Searching among crystals of space group C2/m that contain germanium for a wanted formation energy

Which of 10 crystals of space group C2/m that contain germanium has a formation energy of −0.797 eV/atom, within 0.030 eV/atom? To find out, I calculated the formation energy for one candidate at a time. I used PBE in VASP.

For each candidate, the volume per atom is already known from earlier work. The table shows these values.

```
candidate    volume per atom (Å³)
Si5Ge                        20.9
GeSn                         23.8
GeBiSbTe4                    31.4
Zr3NiGe3                     17.6
Y2CoSiGe                     19.3
Si6GeSnO16                    8.8
ZrSiGe4N8                    10.7
Tm4InNi2Ge4                  19.4
Ge6Te3Se2S                   24.4
Dy2CoGe2                     19.8
```

We use a trend to guide the search. For crystals of space group C2/m that contain germanium, earlier results link a larger volume per atom to a higher formation energy in most cases.

For the first run, I chose GeBiSbTe4. Its calculated formation energy is −0.002 eV/atom.

The value lies above the target. A crystal with a smaller volume per atom is therefore next. This is Ge6Te3Se2S, at 24.4 Å³. The result is −0.123 eV/atom.

Since the value is too high, the search moves to a smaller volume per atom. The next candidate is Zr3NiGe3, with 17.6 Å³. It gives −0.804 eV/atom.

The result lies within the tolerance. This crystal is the answer, found after three runs.